Which of 12 crystals that contain cadmium has a minimum direct gap of 1.69 eV, within 0.10 eV? The minimum direct gap is calculated for one candidate at a time with LDA in Quantum ESPRESSO. All structures had first been relaxed with r2SCAN. The properties were then calculated with another method.

We already know the mean atomic mass of each candidate. These values are listed here.

```
candidate            mean atomic mass (u)
Cd4Te3Se (I-42m)                   113.93
ZnCd3Te2Se2 (Amm2)                 101.97
Zn2CdSe2S (Imm2)                    72.20
YInCd2O5 (P6_3/mmc)                 56.50
Be3CdSeS3 (Amm2)                    39.32
CdPbSe2 (P3m1)                     119.39
ZnCd3Te3Se (R3m)                   108.05
Zn7CdO8 (P3m1)                      43.63
MgAl2Ga2CdO8 (Imm2)                 32.72
Zn3CdSeS3 (Amm2)                    60.46
Sc2CdS4 (spinel)                    47.22
CdCO3 (R-3c)                        34.48
```

To decide which candidate to try, we use what is known about crystals that contain cadmium. Earlier results show that those with a higher mean atomic mass mostly have a smaller minimum direct gap.

The first candidate is Zn2CdSe2S. Its minimum direct gap comes out as 0.76 eV. To raise the result, we choose a lower mean atomic mass. The candidate Zn7CdO8 (43.63 u) gives 0.20 eV. The result for Zn7CdO8 moved away from the target, against the rule of thumb. So the mean atomic mass does not decide everything. The search continues. To raise the result, we choose a lower mean atomic mass. The candidate MgAl2Ga2CdO8 (32.72 u) gives 2.82 eV. From the last two results, a straight line points to a mean atomic mass near 37.43 u. Be3CdSeS3 is nearest among those left, with 39.32 u, and gives 1.68 eV. The value is within the tolerance. This crystal is therefore the one sought, and the search ends after four runs.